**Films with (001) faces that contain oxygen: locating a crystal by its work function**

Among 12 films with (001) faces that contain oxygen, I searched for a work function of 4.948 eV within 0.060 eV, running PBE in VASP for one candidate at a time. The table lists the mean nearest-neighbour distance for each candidate, from previous calculations.

<table>
<tr><th>candidate</th><th>crystal structure</th><th>film</th><th>mean nearest-neighbour distance (Å)</th></tr>
<tr><td>Sr2AgO4(001)</td><td>I4/mmm</td><td>12.5 Å</td><td>2.1897</td></tr>
<tr><td>WO2(001)</td><td>P4_2/mnm</td><td>6.8 Å</td><td>1.9425</td></tr>
<tr><td>Mn3Cu2O5(001)</td><td>–</td><td>11 Å, Cu at the surface</td><td>2.0294</td></tr>
<tr><td>RhRuO4(001)</td><td>P2_1/c</td><td>7.7 Å</td><td>1.9200</td></tr>
<tr><td>IrO2(001)</td><td>rutile</td><td>4.8 Å</td><td>1.9216</td></tr>
<tr><td>VMnO4(001)</td><td>P2_1/c</td><td>9.8 Å</td><td>1.8121</td></tr>
<tr><td>MoO2(001)</td><td>P4_2/mnm</td><td>4.8 Å</td><td>1.8819</td></tr>
<tr><td>Sr2CuO4(001)</td><td>I4/mmm</td><td>18.6 Å</td><td>2.1169</td></tr>
<tr><td>RhO2(001)</td><td>rutile</td><td>4.7 Å</td><td>1.8978</td></tr>
<tr><td>LiFeO2(001)</td><td>I4_1/amd</td><td>8.4 Å</td><td>2.0109</td></tr>
<tr><td>ZnNiO2(001)</td><td>–</td><td>8 Å, Zn at the surface</td><td>2.1042</td></tr>
<tr><td>VO2(001)</td><td>rutile</td><td>4.3 Å</td><td>1.8122</td></tr>
</table>

In films with (001) faces that contain oxygen, the mean nearest-neighbour distance and work function have mostly moved in opposite directions in earlier results: a larger mean nearest-neighbour distance, a smaller work function. That is used to pick the next candidate.

First candidate: RhO2(001), with a work function of 5.365 eV.

Above target, so the next candidate has a larger mean nearest-neighbour distance: WO2(001) at 1.9425 Å. It gives 4.014 eV.

Fitting a line through the last two results gives a mean nearest-neighbour distance of roughly 1.9116 Å. Of the remaining crystals, RhRuO4(001) comes closest with 1.9200 Å, and gives 5.428 eV.

Too high. Moving to a larger mean nearest-neighbour distance, I ran IrO2(001) (mean nearest-neighbour distance 1.9216 Å) and got 4.892 eV.

This crystal meets the target within the tolerance. Total: four runs.